## Finding the pressure that gives Sn2Pb3O7 (I4/mmm) the mean nearest-neighbour distance I want

To find the pressure at which Sn2Pb3O7 (I4/mmm) has a mean nearest-neighbour distance of 2.1692 Å (within 0.0050 Å), I ran a series of optB88-vdW calculations with CP2K 2026.2. Only 0, 5, 10 and 15 GPa are available as settings for the runs.

A first calculation at 15 GPa comes out at 2.1354 Å. At this point the result is too low. We know that pressure usually brings the atoms closer together, so the search moves to 5 GPa, and that run gives 2.1801 Å. Since the target falls between the values at 5 GPa and 15 GPa, 10 GPa was chosen as the next point, which yields 2.1561 Å. Both 5 GPa and 10 GPa were run, and the target of 2.1692 Å sits between their results, but neither is close enough to count. Of the two, 5 GPa is closer at 2.1801 Å. Drawing a straight line between the two results gives an estimate of about 7.3 GPa.